Using LDA in VASP, I calculate the volume per atom of 8 crystals of space group I4/mcm that contain oxygen one by one until one comes to 11.54 Å³, within 0.09 Å³. The mean atomic mass is known for all candidates. The table below shows it.

```
candidate  mean atomic mass (u)
SrTiO3                       37
CaTiO3                       27
MgTiO3                       24
PbTiO3                       61
SrHfO3                       63
EuTiO3                       50
SrRuO3                       47
SrSnO3                       51
```

To pick candidates, I rely on what earlier results show for crystals of space group I4/mcm that contain oxygen: those with a higher mean atomic mass mostly have a larger volume per atom.

I start with CaTiO3. The calculation gives 10.77 Å³.

The result is below the target. I therefore choose SrTiO3, with a higher mean atomic mass of 37 u, and get 11.49 Å³.

This is the crystal I was after, which ends the search.